The aim was to find, among 15 crystals of three elements, a crystal whose extinction coefficient at 589 nm equals 4.288 to within 0.200. Each candidate was calculated in turn using PBEsol in VASP.

The band gap of each candidate, as obtained in earlier calculations, appears in the table below.

```
candidate                  band gap (eV)
FeNi6Sn (P4/mmm)                    0.00
CsCdF3 (cubic perovskite)           3.19
TiSnH6 (Fm-3m)                      0.00
VInO3 (R3c)                         0.00
CuAsN2 (I-42d)                      0.00
AgNbO3 (P4mm)                       1.41
BaMoO3 (cubic perovskite)           0.00
TaTlF8 (Amm2)                       1.59
NaHS (Pmc2_1)                       3.03
TiSnCl6 (Fm-3m)                     1.45
ZrGeO3 (cubic perovskite)           1.38
TiSnO3 (P4mm)                       0.88
ZnCuTe2 (P3m1)                      0.00
Ge4Te3Se (Pm)                       0.26
Y3AlN (Pm-3m)                       0.00
```

For crystals of three elements, previous calculations indicate that those with a larger band gap mostly have a lower extinction coefficient at 589 nm, and the next candidate was chosen on this basis. We began with ZrGeO3, for which the extinction coefficient at 589 nm was calculated to be 0.270. Since the value was too low, FeNi6Sn was calculated next, its band gap of 0.00 eV being smaller. The result was 4.202. As the value lies within the tolerance, this is the crystal sought, found after two runs.